**Search over pressure for a target lattice parameter c in AlInCdO4 (R3m)**

We asked at which pressure the lattice parameter c of AlInCdO4 (R3m) reaches 26.81 Å, to within 0.02 Å, and answered this with PBE calculations in VASP. Runs could be performed only at 0, 5, 10 and 15 GPa.

The first run, at 10 GPa, gives 26.95 Å. Our value is too high. We know that pressure usually shortens the lattice parameters, so the next setting to try is 15 GPa, and it yields 26.82 Å. This is within the tolerance of the target, and the search ends here.